# The band gap of K2TiF6 (P-3m1) as a function of isotropic strain

We want to find the isotropic strain at which the band gap of K2TiF6 (P-3m1) comes to 5.57 eV, to within 0.01 eV, and use r2SCAN calculations in the unnamed code for this purpose. It is worth keeping in mind that the runs are limited to a fixed set of settings, namely -5.99, -2.85, 0 and +1.27 %.

A first calculation at 0 % yields 5.48 eV. This value lies below the target. One run alone does not tell us in which direction to go, so we try −2.85 % next and obtain 5.51 eV. We continue in the same direction to −5.99 %, since the last step did not go far enough, and obtain 5.57 eV. With this value inside the tolerance, the search is complete after three runs.

The table below lists every run described above, in the order in which it was made.

```
strain (%)  band gap (eV)
0                    5.48
−2.85                5.51
−5.99                5.57
```